For ZrTaPb2O6 (P4/mmm), we search for the pressure that brings the lattice parameter a to 5.82 Å, within 0.01 Å. Each run uses MACE-MPA-0 in MACE. The available runs use 0, 4, 8 and 12 GPa, and nothing lies in between.

At 0 GPa, the first calculation yields 5.87 Å.

The current result is too high. Since pressure usually shortens the lattice parameters, the next run moves to 8 GPa, which gives 5.78 Å.

A linear estimate gives about 4.4 GPa. Since 4 GPa is the nearest available setting, we run it and get 5.82 Å.

The result falls within the tolerance, which completes the search.

We now gather the runs described so far into one table, keeping the order in which they are carried out.

| pressure (GPa) | a (Å) |
|---|---|
| 0 | 5.87 |
| 8 | 5.78 |
| 4 | 5.82 |